### Search for the biaxial strain in the (001) plane at which Ti2AlGa (P4/mmm) reaches a given density

Goal: a density of 5.02 g/cm³ for Ti2AlGa (P4/mmm), within 0.01 g/cm³, by varying the biaxial strain in the (001) plane. All runs use r2SCAN in GPAW 26.7.0. Each run must use one of the following settings: 0, +0.75, +1.5 and +2.25 %.

The search starts at 0 % with a result of 5.06 g/cm³.

The value is too high, and stretching a crystal usually lowers its density. The next setting is therefore +0.75 %, with a result of 5.02 g/cm³.

That is close enough to 5.02 g/cm³, and no further runs are made.